**Selecting from crystals that contain manganese by maximum atomic spin moment**

Among 11 crystals that contain manganese, which one has a maximum atomic spin moment of 3.855 μB, within 0.070 μB? To answer this, we calculate the maximum atomic spin moment with PBEsol in Quantum ESPRESSO, one candidate after another.

We begin with known results. Earlier calculations provide the mean nearest-neighbour distance of each candidate, as listed below.

```
candidate	mean nearest-neighbour distance (Å)
MnCuTe2 (P4/mmm)	2.75
MnPd3 (Cu3Au type)	2.73
Mn3Zn4Au (Cmmm)	2.61
MnB (Cmcm)	1.97
Mn3Zn2O8 (C2/m)	1.88
Mn3ZnO7 (R-3)	1.87
MnCdSeS (Cm)	2.46
BaMnAu2 (P4/mmm)	2.92
Ba2MnWO6 (Fm-3m)	2.15
Mn2Ni3Pt3 (P4mm)	2.54
Mn3Ni3AsP2 (P-6)	2.27
```

For crystals that contain manganese, earlier results indicate that the mean nearest-neighbour distance and the maximum atomic spin moment tend to rise together. This informs which candidate to try. First, Mn3Zn4Au is calculated. Its maximum atomic spin moment is 2.976 μB. The result lies below the target. We therefore turn to a crystal with a larger mean nearest-neighbour distance: BaMnAu2, at 2.92 Å. Its value is 4.004 μB. The value is too high. A smaller mean nearest-neighbour distance is called for, so MnCuTe2 comes next (2.75 Å). The result is 3.855 μB. This crystal meets the requirement, and the search ends.